### The volume per atom of crystals that contain lanthanum: a search for a given value

Among 9 crystals that contain lanthanum, a crystal with a volume per atom of 27.68 Å³, within 0.60 Å³, was sought. Candidates were calculated one after another with PBE in VASP. For all candidates, the mean atomic mass had already been established. It is listed below.

```
candidate    structure  mean atomic mass (u)
Li6La2SeC2S         Cm                 37.88
LaLuAl2O6           R3                 46.38
LaLu2AlO6         Amm2                 61.18
LaY2AlO6            Cm                 43.97
La3YO6              Pm                 60.16
La5AlO9           P3m1                 57.70
La2CrGa5Co2       Ibam                 79.63
La2GaAgSb4       P-4m2                117.81
LaYBr3Cl3          P-6                 71.73
```

Among crystals that contain lanthanum, earlier results had shown that a higher mean atomic mass was mostly accompanied by a larger volume per atom. I used this to choose the next candidate.

1. The first candidate was La3YO6, whose volume per atom came out as 15.93 Å³.
2. Since the result was too low, the next candidate was chosen with a higher mean atomic mass. This was La2GaAgSb4 (117.81 u), which gave 27.35 Å³.

With this result the crystal being looked for had been found, after two runs.